# Finding a crystal with a chosen transverse speed of sound among crystals that contain strontium

The task is to find a crystal among 11 crystals that contain strontium whose transverse speed of sound is 3.161 km/s. A deviation of 0.090 km/s is allowed. We calculate one candidate after another with MACE-MPA-0 in MACE. Each candidate comes with a known mean atomic mass. Here are the values.

```
candidate   structure  mean atomic mass (u)
Ba2SrTi3O9       P3m1                    43
SrLi3AuSb2        R3m                    78
SrNbRu2Si2       P4mm                    73
Sr3HfSnO7        I4mm                    56
KSrZrNbO6    P4_2/mmc                    41
BaSrZr2O6        Pmm2                    50
Sr4Bi2O        I4/mmm                   112
Sr2Hf3PbO9     P4/mmm                    71
Sr2ZrHfO6        Pmm2                    54
SrGe4          I4/mmm                    76
Sr2ZrSnO6       Fm-3m                    48
```

The choice is guided by earlier results for crystals that contain strontium. In those, the mean atomic mass and the transverse speed of sound mostly move in opposite directions. A higher mean atomic mass therefore points to a lower transverse speed of sound.

We start with SrGe4. The result is 1.296 km/s. This is too low. So we pick a crystal with a lower mean atomic mass: KSrZrNbO6, with 41 u. It gives 4.306 km/s. The last two results give a linear estimate. The target should lie at a mean atomic mass of about 54 u. Among those left, Sr2ZrHfO6 is closest at 54 u. It yields 3.119 km/s. This crystal meets the tolerance. The search ends after three runs.